The goal is the biaxial strain in the (0001) plane at which Ga3B3AsN5 (P3m1) has a density of 5.277 g/cm³, to within 0.010 g/cm³. Runs use rev-vdW-DF2 in VASP. Runs are restricted to -0.75, 0, +0.75 and +1.5 %, and no other settings can be requested.

At +0.75 %, the calculation gives 5.197 g/cm³.

So far the result is too low. It is known that stretching a crystal usually lowers its density, so 0 % is the next setting to try. It gives 5.271 g/cm³.

That is close enough to the target of 5.277 g/cm³, and no further runs are needed.